For CuPd (CsCl type), which pressure brings the Fermi velocity to 3.40 ×10⁵ m/s, give or take 0.01 ×10⁵ m/s? We find out by running r2SCAN in VASP. Keep in mind that the runs are limited to 0, 4, 8, 12 and 16 GPa.

Our first calculation is at 8 GPa, and it gives 3.44 ×10⁵ m/s. The value is too high, and one run alone does not show the direction, so we add a run at 0 GPa. Result: 3.35 ×10⁵ m/s.

A straight line through the last two runs reaches the target at about 4.4 GPa. The nearest available setting is 4 GPa, and it gives 3.40 ×10⁵ m/s. That is within the tolerance, so the search ends here after three runs.